The aim was to find the biaxial strain in the (010) plane at which the density of PtIrGe2 (Pmc2_1) reached 13.702 g/cm³, within 0.020 g/cm³. Calculations with PBE in GPAW were used. Runs were possible only at -3.6, -2.4, -1.2 and 0 %.

A first calculation at 0 % returned 13.540 g/cm³.

It is known that stretching a crystal usually lowers its density. Because the current value was too low, -1.2 % was chosen next. It gave 13.695 g/cm³.

The result fell inside the tolerance, so no further runs were made. The search took two runs.